Picking a candidate from films with (0001) faces by ionisation energy

Which of these 11 films with (0001) faces has an ionisation energy of 4.46 eV, to within 0.10 eV? We find out by calculating candidates one after another with PBEsol in GPAW.

From earlier calculations, the candidates have the following values of band gap:

| candidate | crystal structure | film | band gap (eV) |
|---|---|---|---|
| CaMg2Bi2(0001) | P-3m1 | 7.6 Å | 0.738 |
| Sc2O3(0001) | P-3m1 | 11.1 Å | 3.853 |
| MgSnO3(0001) | R-3 | 14.1 Å | 2.936 |
| Ge(0001) | P6_3/mmc | 9.9 Å, H-capped | 0.175 |
| Lu2O3(0001) | P-3m1 | 11.4 Å | 3.541 |
| LuF3(0001) | P-3c1 | 6.8 Å | 6.756 |
| Si5Se2O8(0001) | – | 9 Å, Se at the surface | 2.380 |
| KMo3Te3(0001) | P6_3/m | 9.1 Å | 0.236 |
| Si3Br(0001) | – | 10 Å, H-capped, Br at the surface | 0.557 |
| CaSnO3(0001) | R-3 | 10.2 Å | 3.042 |
| Te(0001) | P3_121 | 5.9 Å | 0.509 |

Among films with (0001) faces, those with a larger band gap mostly have a higher ionisation energy as well, judging by earlier results. That shapes which candidate we try.

The first candidate is LuF3(0001), and its ionisation energy comes out at 8.83 eV. The result is above target, so a smaller band gap is called for. Si3Br(0001) has 0.557 eV and comes out at 5.09 eV. Too high. Next is Ge(0001), whose band gap is smaller at 0.175 eV, and it gives 4.30 eV. Below target, so on to Te(0001), where the band gap is larger (0.509 eV). It gives 5.39 eV. Above target, so on to KMo3Te3(0001), where the band gap is smaller (0.236 eV). It gives 4.41 eV. This crystal fits the requirement, which wraps up the search after five runs.